Selecting from crystals of space group Cm that contain phosphorus by band gap

Which of 16 crystals of space group Cm that contain phosphorus has a band gap of 0.4 eV, within 0.1 eV? We calculated the band gap with rSCAN in GPAW, one candidate at a time. The crystal structures had been relaxed beforehand with PBEsol. The table lists the mean atomic mass of each candidate, which was already known.

```
candidate,mean atomic mass (u)
Al4GaP5,33
Ga4SbAs2P,73
Al3InB2P6,34
Ga6AsP5,54
Ga8AsP7,53
GaIn2As2P,80
Ta3Nb3AsP5,88
Ta3Nb2VAsP5,84
Ga4Sb2AsP,79
Al2GaP3,36
AlGaInP3,51
Al8AsP7,32
KPH2SO3,19
Al3GaInBP6,39
Al4SbAs2P,51
Al2Ga2SbAsP2,57
```

For crystals of space group Cm that contain phosphorus, earlier results show that the band gap is mostly smaller where the mean atomic mass is higher. The search made use of this.

1. For Al4GaP5, the first candidate, the band gap is 1.9 eV.
2. The value is too high. The next candidate, Al2Ga2SbAsP2, has a higher mean atomic mass of 57 u and gives 0.9 eV.
3. The linear estimate for the mean atomic mass is 69 u. Among those left, Ga4SbAs2P is closest, at 73 u. Its value is 0.4 eV.

This crystal meets the target of 0.4 eV, and the search ends.